We look for the strain along [111] under uniaxial stress that brings the uniaxial stress of CaIn (CsCl type) to -1.64 GPa, allowing a tolerance of 0.20 GPa. The calculations use PBE in VASP 6.6.1. Calculations are available only at -2, -1, +1 and +2 %, so the answer has to be one of these settings.

At +1 %, the starting point, the result is 0.72 GPa. The value so far is too high. Since more stretching needs more tensile stress, the next setting to try is -2 %, which gives -1.69 GPa. This is within the tolerance, so the search ends here.